Which of 12 crystals that contain iodine has a Young's modulus of 40.78 GPa, within 2.00 GPa? The Young's modulus is calculated for one candidate at a time with SevenNet-l3i5 in SevenNet 0.13.0. The mean nearest-neighbour distance of each candidate is known from earlier calculations and is listed below.

```
candidate,structure,mean nearest-neighbour distance (Å)
GaCu2IN2,I-4m2,2.182
Cs2TiI3Br3,R3m,2.948
Mg2SnPI3,P4/mmm,2.928
K2Na2I2O,I4/mmm,2.616
CuAgHgI4,P222,2.704
Bi4PIO4,C2/m,2.427
Ni2PI,Pmn2_1,2.320
Cs2HfI3Br3,R3m,3.038
Cs2RbI3,I4/mmm,3.811
Na2HIO,Pnma,1.937
Mg4AsI5,P-62m,2.730
AlGaI6O18,P3,1.846
```

Among crystals that contain iodine, a larger mean nearest-neighbour distance has in earlier results mostly gone together with a lower Young's modulus. The search makes use of this tendency.

Calculation begins with Na2HIO, which gives 12.21 GPa. The value lies below the target. Moving to a smaller mean nearest-neighbour distance, the next choice is AlGaI6O18 (mean nearest-neighbour distance: 1.846 Å), with the result 40.31 GPa. This candidate satisfies the target within the tolerance, which completes the search after two runs.